A crystal with a target band gap among crystals of space group P1 that contain oxygen

A band gap of 2.19 eV, within 0.10 eV, is the target. The 13 candidates are crystals of space group P1 that contain oxygen, and each is calculated individually with HSE06@PBE in GPAW. The structures were not relaxed at the level used here. They were relaxed beforehand with PBE. The following table lists the mean atomic mass, which is known for every candidate.

```
candidate,mean atomic mass (u)
HfSi2GeN4O2,39.5
HfSi2SnO8,40.1
Ca4Zr4S11O,44.7
SiGe3N4O2,33.4
Zr3HfO8,48.3
KNa7B4O10,18.3
LaYTa2O8,59.8
Ba3SrIn4O10,62.2
AlInP6O18,23.7
LuYNb2O8,48.1
AlGa5In2O12,39.9
HfSiGe2N4O2,44.0
RbKIn2B2P4H2O18,26.3
```

The choice of candidates rests on earlier results for crystals of space group P1 that contain oxygen. In these, the band gap is mostly smaller where the mean atomic mass is higher.

The search starts with Ca4Zr4S11O, which gives 2.47 eV.

Since the result is too high, LuYNb2O8 is chosen next for its higher mean atomic mass of 48.1 u. It yields 4.89 eV.

The result for LuYNb2O8 runs against the expected trend. Thus the mean atomic mass is not the only factor. Since the result lies above the target, a crystal with a higher mean atomic mass is taken next: Ba3SrIn4O10, at 62.2 u, which gives 2.13 eV.

This crystal is therefore the one that was sought.